Which of 14 crystals that contain tellurium has a volume per atom of 34.0 Å³, within 0.6 Å³? We calculate the volume per atom one candidate at a time with PET-OMat-S in UPET.

For all candidates, the mean atomic mass is available beforehand:

| candidate | structure | mean atomic mass (u) |
|---|---|---|
| MgCd2Te2S | Imm2 | 89.4 |
| MnCdTe2 | R3m | 105.6 |
| Zn2HgTe3 | Imm2 | 119.0 |
| Mg4TeSe2S | Pm | 51.9 |
| MoTe2 | Pnnm | 117.0 |
| Cd4Te3Se | Cc | 113.9 |
| ZnTe | P6_3mc | 96.5 |
| Cd4TeS3 | Pm-3m | 84.2 |
| ZnCd7Te8 | P3m1 | 117.1 |
| Pd4TeS7 | R3 | 64.8 |
| MgZn4Te5 | R3m | 92.4 |
| Ge2Bi2Te5 | Cm | 133.5 |
| SnTeO5 | Amm2 | 46.6 |
| Pb4TeSeS2 | C2/m | 137.4 |

Guided by earlier results for crystals that contain tellurium, in which the volume per atom is mostly larger where the mean atomic mass is higher, the search proceeds accordingly.

First, ZnCd7Te8 is calculated, yielding 35.5 Å³. The value is too high. Next comes Cd4Te3Se, with a lower mean atomic mass of 113.9 u, giving 34.7 Å³. Too high: the next candidate needs a lower mean atomic mass. ZnTe, at 96.5 u, yields 29.5 Å³. The value is too low. Next comes MnCdTe2, with a higher mean atomic mass of 105.6 u, giving 34.1 Å³. This crystal meets the target of 34.0 Å³ within the tolerance, so the search stops here.